At which biaxial strain in the (11-20) plane does the maximum zone-centre phonon frequency without LO shift of HgTe (wurtzite) come to 116.06 cm⁻¹, within 0.60 cm⁻¹? This question is answered here with PBE calculations in VASP. Only the settings -1.2, 0, +1.2 and +2.4 % were available for the runs.

A first run was made at 0 % and gave 124.36 cm⁻¹. This value is higher than the target, and to find out which way to go a second run was made at −1.2 %, which gives 128.21 cm⁻¹. A linear estimate from the last two runs puts the target near +2.6 %, so I chose the nearest available setting, +2.4 %, where the result is 115.73 cm⁻¹. As this falls within the allowed deviation from 116.06 cm⁻¹, the search stopped here, having taken three runs in total.